The aim is to identify which of 9 crystals of space group R-3m that contain sulfur has a band gap of 3.04 eV within 0.10 eV. Candidates are calculated one after another with r2SCAN in GPAW 26.7.0. Relaxed structures from PBEsol served as input for the calculations reported here. The candidates are listed below together with their mean atomic mass, which is known beforehand.

| candidate | mean atomic mass (u) |
|---|---|
| CaMgS2 | 32.13 |
| Sn2TeS | 99.27 |
| RbLaS2 | 72.12 |
| RbScS2 | 48.64 |
| Co3Sn2S2 | 68.33 |
| SrMgS2 | 44.01 |
| Mg2SeS | 39.91 |
| RbYS2 | 59.62 |
| KLuS2 | 69.55 |

In earlier results for crystals of space group R-3m that contain sulfur, the band gap is mostly smaller when the mean atomic mass is higher. The selection of candidates is based on this.

1. The calculation of KLuS2 is carried out first and gives 2.64 eV.
2. This result is below the target, so a crystal with a lower mean atomic mass is taken next: RbYS2, whose mean atomic mass is 59.62 u. It gives 2.67 eV.
3. A lower mean atomic mass is sought in the next candidate because the last result lies below the target. This leads to SrMgS2, with 44.01 u, which gives 3.02 eV.

With this result inside the tolerance, the crystal is identified as the one sought, after three runs.